We search 10 crystals of space group P4/mmm for a density of states near the Fermi level of 0.333 states/eV per atom, within 0.020 states/eV per atom, calculating one candidate after another with optB88-vdW as implemented in SIESTA 5.4.2. Before these calculations, all structures were relaxed with r2SCAN. The candidates and their known mean atomic mass are as follows.

```
candidate  mean atomic mass (u)
LuGa5Co                   83.22
GaHgRe2                  160.68
BaGa2SnO6                 49.15
TiAlBi2O6                 58.88
GaAuRe2                  159.78
GaAgRe2                  137.50
ZrGa5Co                   71.25
LaGa5Ir                   97.11
Ti5Ru4W                   82.75
GaCuRe2                  126.42
```

Earlier work on crystals of space group P4/mmm suggests a helpful rule for them: where the mean atomic mass is higher, the density of states near the Fermi level is mostly higher as well. This guides the choice. Starting with GaAgRe2, the calculation gives 0.883 states/eV per atom. That is too high, so we turn to a crystal with a lower mean atomic mass: TiAlBi2O6, whose mean atomic mass is 58.88 u. It gives 0.336 states/eV per atom. This is the crystal we were looking for, so the search stops here.